In this example we want to find the biaxial strain in the (0001) plane at which the maximum atomic spin moment of TaMnB4 (R3m) comes to 1.35 μB, within 0.01 μB. We answer this with calculations using PBEsol in GPAW. Only -2, -1, 0, +1 and +2 % are available as settings for the runs, and any answer must be chosen from among them.

Our first calculation, at 0 %, yields 1.30 μB. The value falls short of the target, but we need a second point to see the trend. At -1 % we obtain 1.26 μB. If we draw a straight line through the two most recent results, it meets the target near +1.2 %. We therefore run at +1 %, the closest available setting, and get 1.34 μB. The result lies within the tolerance, which means the search is finished. Reaching 1.35 μB took three runs.